At what biaxial strain in the (0001) plane does the band gap of Al4Se3S (P3m1) reach 1.401 eV, within 0.008 eV? Calculations with r2SCAN+D3(BJ) in VASP answer this. For this search, the available settings are 0, +0.8, +1.6 and +2.4 %. Values in between cannot be calculated.

First try: 0 %. This gives 1.508 eV. At the end of the range, the first run gave a value that is too high. That leaves settings on one side only. Next is +0.8 %, which gives 1.454 eV.

The linear estimate from the last two runs is +1.59 %. Nearest to that is +1.6 %, which gives 1.401 eV. Close enough. The target of 1.401 eV is reached, and the search ends after three runs.

Here are the runs, in the order in which they were carried out.

| strain (%) | band gap (eV) |
|---|---|
| 0 | 1.508 |
| 0.8 | 1.454 |
| 1.6 | 1.401 |